We search 11 crystals of four elements for an effective electron mass of 0.604 mₑ, within 0.020 mₑ, with one rev-vdW-DF2 calculation in VASP per candidate. Prior to these calculations, the structures were relaxed with r2SCAN. Values of minimum direct gap for all candidates, taken from earlier calculations, are as follows.

```
candidate  structure  minimum direct gap (eV)
MgZn5Te5S       P3m1                      0.6
Ba2ZrSnO6      Fm-3m                      4.2
Lu2ScAlO6       C2/m                      3.9
SrCaTi2O6       I4mm                      1.9
BaHf2PbO6     P4/mmm                      3.7
Zn2CdHgS4        R3m                      0.5
BaSrTi2O6       I4mm                      1.8
SrCaHf2O6     P4/mmm                      4.0
BaHf2SnO6     P4/mmm                      3.0
Ga2InBN4        P3m1                      1.0
AlGa3InP5        R3m                      1.0
```

Among crystals of four elements, a larger minimum direct gap has mostly gone with a larger effective electron mass in earlier results. The choice is guided by this.

BaHf2SnO6 comes first and gives 0.651 mₑ. Too high. The next candidate has a smaller minimum direct gap: SrCaTi2O6, at 1.9 eV, gives 0.596 mₑ. The target is met by SrCaTi2O6, at 0.596 mₑ, after two runs.